The target is a minimum direct gap of 1.691 eV, with a tolerance of 0.100 eV. There are 12 crystals of space group P2/m to choose from. We calculate them one at a time, with PBEsol in CP2K. The structures used here were not relaxed with the same method. They were relaxed beforehand with r2SCAN. The mean atomic mass does not need to be calculated. The table below gives it for every candidate.

```
candidate  mean atomic mass (u)
TiSi3O8                    21.7
WTeO6                      50.9
HfZn4SnO8                  49.1
Zr2HfTiO8                  44.7
Mg4HfSnO8                  37.3
Cd4SiSnO8                  51.7
Bi4S3O3                    98.0
HfSi3O8                    32.6
SiSn3O8                    42.7
Si3SnO8                    27.6
Si3GeO8                    23.7
Y4S3O3                     50.0
```

Here is a useful pattern from earlier results. Among crystals of space group P2/m, the minimum direct gap is mostly smaller when the mean atomic mass is higher. This guides the search.

Let us begin with Mg4HfSnO8. Its minimum direct gap is 3.539 eV. This result is too high. So we pick a crystal with a higher mean atomic mass. We choose Cd4SiSnO8, whose mean atomic mass is 51.7 u. It gives 0.643 eV. A linear estimate from the last two results places the target near a mean atomic mass of 46.5 u. The closest remaining candidate is Zr2HfTiO8, at 44.7 u, giving 2.372 eV. By a straight line through the last two points, the target lies near 47.5 u in mean atomic mass. HfZn4SnO8 (49.1 u) is nearest and gives 1.660 eV. This crystal fits. The search is over.